The question here is which thickness of a film with (11-20) faces brings the mean nearest-neighbour distance of Al2InN3 (P3m1) to 1.8834 Å, with a tolerance of 0.0004 Å. The runs were done with PBE in the unnamed code. Keep in mind that runs can be done only at 4.9, 6.5, 8.1 and 9.8 Å.

We start at 4.9 Å and obtain 1.8824 Å. An extreme setting was used first, and the result was too low. The remaining candidates all lie on one side of it. Next is 8.1 Å, with a result of 1.9004 Å. The runs at 4.9 Å and 8.1 Å bracket the target. A run at 6.5 Å, between the two, gives 1.8833 Å. The result lies within the tolerance, and the search is done after three runs.

The runs described above are listed here in the sequence in which they were done.

\begin{tabular}{lr}
\hline
thickness (Å) & mean nearest-neighbour distance (Å) \\
\hline
4.9 & 1.8824 \\
8.1 & 1.9004 \\
6.5 & 1.8833 \\
\hline
\end{tabular}